# Which of the crystals of space group P3m1 has the wanted minimum direct gap

Target: a minimum direct gap of 1.8 eV, within 0.1 eV, among 12 crystals of space group P3m1. Candidates are computed in turn with r2SCAN in GPAW 26.7.0.

The formation energy of every candidate is known from earlier calculations and listed below.

| candidate | formation energy (eV/atom) |
|---|---|
| TiSi3O8 | -2.95 |
| Mg3Zn2CdTe6 | -0.79 |
| MgBeHgS3 | -0.93 |
| MgZn2CdS4 | -1.10 |
| Zn2CdHg3Te6 | -0.37 |
| Sc5Al3N8 | -1.75 |
| BePbS2 | -0.69 |
| Cd2HgS3 | -0.63 |
| Zn3HgSe4 | -0.68 |
| AlGa7P8 | -0.53 |
| Be2Hg2SeS3 | -0.55 |
| MgSnPbTe3 | -0.56 |

Earlier results for crystals of space group P3m1 show that a higher formation energy mostly goes with a smaller minimum direct gap, which guides the choice. Sc5Al3N8 comes first. Its minimum direct gap is 2.3 eV. To come down, the next choice is MgZn2CdS4, whose formation energy of -1.10 eV/atom is higher. It gives 2.2 eV. The result is too high. Next comes Mg3Zn2CdTe6, whose formation energy is higher (-0.79 eV/atom). It gives 1.6 eV. The linear estimate from the last two results is a formation energy of about -0.89 eV/atom. The closest remaining candidate is MgBeHgS3, at -0.93 eV/atom: 1.7 eV. With this result the search has found its crystal, after four runs.